The biaxial strain in the (0001) plane at which the volume per atom of GaInN2 (R-3m) reaches 10.89 Å³, within 0.03 Å³, is sought. It is determined by calculations with PET-OMat-S in UPET. Only the settings -3, -2, -1 and 0 % can be used for runs.

The search is begun at 0 %, where 11.42 Å³ is found.

The current value being too high, the next setting is taken on the side indicated by the fact that stretching a crystal usually gives it more volume. At -2 %, 11.06 Å³ is found.

On a straight line through the last two results the target lies near -2.9 %. This is approximated by -3 %, which gives 10.88 Å³.

The target of 10.89 Å³ is thus reached within the tolerance, and the search ends here.